The question is which biaxial strain in the (100) plane brings the in-plane stress of SnSiO4 (Cmmm) to 8.92 GPa, within 0.90 GPa. Calculations with LDA in the unnamed code answer it. The available settings are -1.6, -0.8, +0.8 and +1.6 %. No others can be run.

First setting: -0.8 %. Result: -4.67 GPa.

So far the result is too low. Since more stretching needs more tensile stress, the next setting is +1.6 %. It gave 8.30 GPa.

This matches the target within the tolerance. The search ends here.